**Search over biaxial strain in the (0001) plane for a target strain normal to the plane of W4Se7S (P3m1)**

Target: a strain normal to the plane of 0.67 % (tolerance 0.07 %) for W4Se7S (P3m1), to be reached by adjusting the biaxial strain in the (0001) plane. Method GFN1-xTB, code tblite 0.8.0. Calculations are limited to -2.4, -1.2, +1.2 and +2.4 %.

The first run, at +2.4 %, gives −0.71 %.

Because a crystal that is stretched in a plane usually gets thinner across it, a value that is too low calls for a move toward +1.2 %. That run gives −0.36 %.

A straight line through the last two runs reaches the target at about −2.3 %. The nearest available setting is −2.4 %, which gives 0.65 %.

This is within the tolerance, and the search ends after three runs.